## Adjustment of strain along [110] under uniaxial stress to reach a prescribed volume per atom for LiZnAs (half-Heusler)

Sought is the strain along [110] under uniaxial stress at which LiZnAs (half-Heusler) has a volume per atom of 17.091 Å³, within 0.020 Å³. Calculations with SCAN+rVV10 in VASP 6.6.1 are used. Runs are restricted to -2, -1, 0, +1 and +2 %, and no other settings can be used.

A first run is made at +1 %, giving 16.959 Å³. It is known that stretching a crystal usually gives it more volume. With the current value too low, +2 % was therefore chosen next, and 17.092 Å³ was obtained. Since the target is reached within the tolerance, the search is complete. Interpolation between the runs places exactly 17.091 Å³ at about +1.99 %.